# Finding the share of Al replaced by In that gives AlN (rock salt) the right band gap

At what share of Al replaced by In does AlN (rock salt) arrive at a band gap of 1.2 eV, give or take 0.2 eV? The search below answers this with PBEsol calculations in Quantum ESPRESSO 7.5. Because runs can only be performed at 0, 25, 50 and 75 %, the question comes down to choosing among these settings.

The first run, at 0 %, gives 4.4 eV. The search began at the edge of the range, where the result turned out too high. That narrowed the options to settings on one side only, and the following run, with 25 %, gives 1.9 eV. Heading the right way but not yet far enough, the search pushes on to 50 %, where the result is 1.2 eV. This is within the tolerance of the target value, so no further runs are needed.